Among 11 crystals that contain silicon, a crystal with a mean nearest-neighbour distance of 2.510 Å, within 0.030 Å, was sought by calculating the mean nearest-neighbour distance of one candidate after another with PBEsol in VASP 6.6.1.

The candidates are listed below together with their known mean atomic masses.

```
candidate    structure  mean atomic mass (u)
ZrTi2SiO8         Cmmm                    29
SiSnC2O8          Imm2                    25
TaNbSi2         P4/mmm                    83
SiSn3            I-42d                    96
TiSiCN          P4/mmm                    25
ZrHfPdPtSi2     Pmc2_1                   105
Zr2SiGeO8        I-4m2                    34
ZrSi2GeSe8         I-4                    71
Zr2HfSiS8         Pmm2                    54
TiRuSi4           R-3m                    44
Si3SnC4             Pm                    31
```

In earlier results for crystals that contain silicon, the mean atomic mass and the mean nearest-neighbour distance mostly rise together, and this relation guided which candidate came next. The first candidate is TaNbSi2, whose mean nearest-neighbour distance comes out as 2.549 Å. The value being too high, the search turns to Zr2HfSiS8, which has a lower mean atomic mass (54 u). Its calculated value is 2.530 Å. Its result meets the target of 2.510 Å within the tolerance, which identifies it as the crystal sought.